**Finding the biaxial strain in the (11-20) plane that gives Ti4AlInN2 (P-6m2) the wanted volume per atom**

For Ti4AlInN2 (P-6m2), we search for the biaxial strain in the (11-20) plane that gives a volume per atom of 13.65 Å³, within 0.04 Å³. Each run uses PET-OMAD-S in UPET. We pick the answer from -2.4, -1.2, 0, +1.2 and +2.4 %, because those are the only settings we can run.

We begin with 0 %, which gives 13.44 Å³. The current value is too low. Physics tells us that stretching a crystal usually gives it more volume. On that basis we pick +2.4 % next and get 13.89 Å³.

The linear estimate from the last two runs points to about +1.1 %, so we run the nearest setting, +1.2 %, and get 13.66 Å³. With this result inside the tolerance, the search is complete.